## Which of the crystals that contain sodium has the wanted shear modulus

Which of 10 crystals that contain sodium has a shear modulus of 12.61 GPa, within 1.00 GPa? Candidates are calculated one by one with PET-OMAD-S in UPET 0.3.1.

Known from earlier calculations, the volume per atom values of the candidates are as follows.

```
candidate,structure,volume per atom (Å³)
NaAg2,cubic Laves,20.2
Na7LiS4,P-43m,22.1
NaBr,rock salt,26.1
Na8Se3O,Pm-3m,22.8
NaSnN,P6_3mc,17.4
Na3PSe3,P2_13,24.3
NaTlO2,R-3m,13.5
NaZnF3,cubic perovskite,12.7
CsNa3I4,Pm-3m,41.2
Na2HgO2,I4/mmm,15.4
```

For crystals that contain sodium, a larger volume per atom has mostly come with a lower shear modulus in earlier results, and the choice uses this.

First up: Na7LiS4. Result: 15.73 GPa. To bring the value down, the next candidate has a larger volume per atom: Na3PSe3 (24.3 Å³). It returns 10.47 GPa. A straight line through the last two results puts the target at a volume per atom of about 23.4 Å³. Closest among those left is Na8Se3O (22.8 Å³), which gives 13.43 GPa. With this result, the crystal sought is identified.